Tuning the volume per atom of CaHfNi2C2 (P-4m2) by biaxial strain in the (001) plane

Objective: find the biaxial strain in the (001) plane at which the volume per atom of CaHfNi2C2 (P-4m2) reaches 13.297 Å³ within 0.040 Å³. Each run is an LDA calculation in the unnamed plane-wave code. Runs are available only at the following settings: -3, -2, -1 and 0 %.

The first run is made at -2 % and gives 13.229 Å³.

Because stretching a crystal usually gives it more volume, and the value obtained so far is too low, the search moves to -1 %. This run gives 13.417 Å³.

-2 % and -1 % are neighbouring settings, and the target of 13.297 Å³ lies between their results. Neither result is within the tolerance. The closer one is obtained with -2 %: 13.229 Å³. Linear interpolation between the two results reaches the target at about -1.6 %.